At which share of Se replaced by Te does the formation energy of ZrHf2Se5S (Cm) come to -1.419 eV/atom, to within 0.020 eV/atom? This question is addressed through rev-vdW-DF2 calculations carried out in VASP. The runs are restricted to 0, 20, 60, 80 and 100 %, and no other settings are available.

The initial run was made at 20 % and produced -1.325 eV/atom.
The result lies above the target. Since one run alone does not indicate the direction of change, a further calculation was performed at 80 %. It gave -1.060 eV/atom.
The last step went in the wrong direction, so the next run was made on the other side, at 0 %. It gave -1.414 eV/atom.
The tolerance is met, and the search is accordingly closed.